At which biaxial strain in its plane does the maximum zone-centre phonon frequency without LO shift of TiCdCl6 (single layer) reach 340 cm⁻¹, within 1 cm⁻¹? Calculations with PET-OMat-S in UPET are used to find it. Only the settings 0, +0.8, +1.6 and +2.4 % are available for runs.

At 0 %, the result is 349 cm⁻¹.
Because the first run sat at the edge of the range and its value was too high, the search can only move in one direction. +1.6 % is next and yields 343 cm⁻¹.
A straight line through the last two runs reaches the target at about +2.40 %. The nearest available setting is +2.4 %, which gives 340 cm⁻¹.
This is within the tolerance, and the search ends after three runs.